**The bulk modulus across crystals of space group Cmmm that contain nickel and how to locate a target value**

Here we search 15 crystals of space group Cmmm that contain nickel for a bulk modulus of 137.79 GPa within 6.00 GPa. We run PET-OMat-S calculations in UPET, one candidate after the other.

From earlier calculations we already know the volume per atom of every candidate. These values are collected in the following table.

| candidate | volume per atom (Å³) |
|---|---|
| MnNi2Pd2Pt3 | 14.18 |
| Ni3RuSi8 | 13.80 |
| Ti3NiSi8 | 15.72 |
| Al6Ni2CuPt3 | 13.69 |
| Zr2ZnInNi | 18.43 |
| NiAg7 | 16.88 |
| Co2NiMo3 | 12.97 |
| Mn3Co2NiGe6 | 14.52 |
| CoNi4PdSi12 | 13.64 |
| In3Ni2Pd | 18.73 |
| NiCu9Pt2 | 12.42 |
| LiY2MgNi | 23.11 |
| FeNiF4 | 12.16 |
| CrNiPdPt | 13.43 |
| NiPtRu2 | 13.63 |

For crystals of space group Cmmm that contain nickel, earlier results give a useful rule: the volume per atom and the bulk modulus mostly move in opposite directions, so a larger volume per atom points to a lower bulk modulus. We let this guide the search.

The search starts at MnNi2Pd2Pt3, and the bulk modulus we obtain is 159.66 GPa.

Too high. We therefore choose Ti3NiSi8, with a larger volume per atom of 15.72 Å³, and obtain 120.48 GPa.

A straight line through the last two results puts the target at a volume per atom of about 15.04 Å³. Of the candidates left, Mn3Co2NiGe6 comes nearest, with 14.52 Å³, and it gives 145.71 GPa.

After three runs, the search ends without a match. The results so far, together with the rule that guided the search, place the wanted crystal at a volume per atom between 14.52 Å³ and 15.72 Å³, but none of the untried candidates falls in that range. The closest result was that of Mn3Co2NiGe6, at 145.71 GPa.